At which strain along [001] under uniaxial stress does the density of Hf8N5 (P-4m2) reach 13.164 g/cm³, within 0.010 g/cm³? We answer this with PET-OMat-S calculations in UPET. Only the settings 0, +1.2, +2.4 and +3.6 % can be computed, and the search is restricted to them.

We start at 0 % and obtain 13.332 g/cm³. The current result is too high, and stretching a crystal usually lowers its density. The search accordingly continues with +2.4 % and obtains 13.158 g/cm³. The result is close enough to 13.164 g/cm³, and no further runs are needed.